Finding the right biaxial strain in the (0001) plane for a target density of SrCa2F6 (P-3m1)

For SrCa2F6 (P-3m1), which biaxial strain in the (0001) plane brings the density to 3.80 g/cm³, give or take 0.01 g/cm³? We find out by running PBEsol in the unnamed code. Calculations can be done at -3.6, -2.4, -1.2 and 0 % and at no other settings.

Our first calculation is at 0 %, and it gives 3.67 g/cm³. The current value is too low. From physics, stretching a crystal usually lowers its density, so the search moves on to −2.4 %. The result is 3.77 g/cm³. Drawing a straight line through the last two results, we expect the target at about −3.1 %. At −3.6 %, the nearest setting we can use, the result is 3.81 g/cm³. That meets the target, so we stop after three runs.